One by one, 12 crystals of space group P-3m1 can be calculated with PBEsol in the unnamed plane-wave code. The question is which of them has a Drude plasma energy of 6.592 eV, within 0.200 eV. Earlier calculations supply one number per candidate, the Fermi velocity:

| candidate | mean Fermi velocity (×10⁵ m/s) |
|---|---|
| CuRh | 3.4 |
| AgAu3 | 12.6 |
| TiAgS2 | 3.4 |
| CuPdSn2 | 10.1 |
| Hf2PC | 3.4 |
| TiAl2 | 3.9 |
| TaNbN2 | 4.4 |
| AgAuSn2 | 10.5 |
| KTiS2 | 2.9 |
| IrMo | 4.8 |
| GaAg3 | 10.5 |
| NbMo2 | 7.6 |

Among crystals of space group P-3m1, a higher Fermi velocity has mostly gone with a higher Drude plasma energy in earlier results, and the search uses this to pick candidates.

We begin with TaNbN2. Its Drude plasma energy comes out as 4.596 eV.

The result lies below the target. We move to a crystal with a higher Fermi velocity, NbMo2 (7.6 ×10⁵ m/s), and get 8.169 eV.

The value is above the target, so the next choice is IrMo, with a lower Fermi velocity of 4.8 ×10⁵ m/s, and it gives 6.482 eV.

This crystal meets the target, and the search stops here.